**Ga3AlAs4 (Cm): finding the biaxial strain in the (001) plane that gives a chosen density**

At what biaxial strain in the (001) plane does the density of Ga3AlAs4 (Cm) reach 4.802 g/cm³, within 0.005 g/cm³? Calculations with GFN1-xTB in tblite answer this question. Only the settings -1, -0.5, 0, +0.5 and +1 % can be computed.

Starting at +0.5 %, we obtain 4.722 g/cm³. The current value is too low. Since stretching a crystal usually lowers its density, the setting should move accordingly. The next run uses 0 %. Its value is 4.749 g/cm³.

The last two runs define a straight line. It meets the target at roughly -0.98 %, so the next run is at -1 %. The value is 4.802 g/cm³. This value is close enough to the target of 4.802 g/cm³. No further run is needed.